Which of these 15 crystals of space group Pm-3n has an entropy at 298 K of 39 J/(K·mol of atoms), within 1 J/(K·mol of atoms)? The entropy at 298 K is calculated for one candidate at a time with PBEsol in Quantum ESPRESSO 7.5.

The candidates and their known mean atomic mass are as follows.

```
candidate	mean atomic mass (u)
Mo3Si	79
GaMo3	89
Al3Pt	69
Hf3Ge	152
Ti3Pt	85
Nb3Os	117
Zr3Au	118
AlMo3	79
Mo3Ge	90
Ta3Sb	166
V3Si	45
Ta3Au	185
Zr3Sn	98
Nb3Sb	100
Nb3Ir	118
```

For crystals of space group Pm-3n, the mean atomic mass and the entropy at 298 K have mostly risen together in earlier results. So we pick candidates with that in mind. We start with GaMo3 and get 28 J/(K·mol of atoms). That is below the target. A crystal with a higher mean atomic mass should help, so Hf3Ge (152 u) is next, giving 43 J/(K·mol of atoms). The result is too high. We move to Zr3Au, whose mean atomic mass is lower at 118 u, and get 39 J/(K·mol of atoms). This crystal meets the target, and we stop.